The question is which of 11 crystals that contain germanium reaches a volume per atom of 26.656 Å³, with a tolerance of 0.500 Å³. SOGGA11 calculations in VASP 6.6.1 test one candidate at a time. Known for all candidates is the mean atomic mass, listed here:

| candidate | structure | mean atomic mass (u) |
|---|---|---|
| SiGe | zinc blende | 50.36 |
| Co2Si3Ge | Pn-3m | 45.79 |
| GeS2 | rutile | 45.58 |
| GeO2 | rutile | 34.88 |
| SiGe4Sn3 | P-43m | 84.34 |
| Be2GeSnP4 | I-4 | 41.66 |
| Zn2GeSnAs4 | I-4 | 77.72 |
| GeSe2 | rutile | 76.86 |
| V2GeC | P6_3/mmc | 46.63 |
| Cu2GeSnP4 | I-4 | 55.29 |
| SiGe2Sn | P-4m2 | 73.01 |

The choice rests on earlier results for crystals that contain germanium, in which a higher mean atomic mass mostly comes with a larger volume per atom.

Calculated first, GeSe2 gives a volume per atom of 24.016 Å³. The result is too low. Next is SiGe4Sn3, whose mean atomic mass is higher at 84.34 u, and it gives 26.595 Å³. This crystal meets the target within the tolerance, which ends the search.